This section determines, by MACE-MPA-0 calculations in MACE 0.3.16, the share of P replaced by As for which the lattice parameter c of Al2Ga2P3N (Cm) is 7.4259 Å, within 0.0100 Å. Calculations can be carried out only at the following settings: 0, 33.3, 66.7, 83.3 and 100 %.

The first run, at 33.3 %, gives 7.5320 Å.

The result exceeds the target, but one run does not indicate the direction of change. A second run at 0 % gives 7.4277 Å. As this is within the tolerance of the target value, no further runs were made. The search required two runs.